## Finding the thickness of a film with (11-20) faces at which Mg2TeS (P3m1) reaches a given minimum direct gap

The problem is to find the thickness of a film with (11-20) faces at which the minimum direct gap of Mg2TeS (P3m1) reaches 2.607 eV, within 0.008 eV. Calculations with PBEsol in the unnamed code are used to answer it. The search is restricted to the settings at which runs can be performed, namely 4.3, 6.4, 8.6 and 10.7 Å.

We begin at 6.4 Å, which yields 2.583 eV. Because the value is too low and its dependence on the setting is not yet known, a second run follows at 8.6 Å. It gives 2.511 eV. Since the last step went the wrong way, we reverse direction and try 4.3 Å. This gives 2.604 eV. With 2.604 eV at 4.3 Å, the target is met. The search required three runs.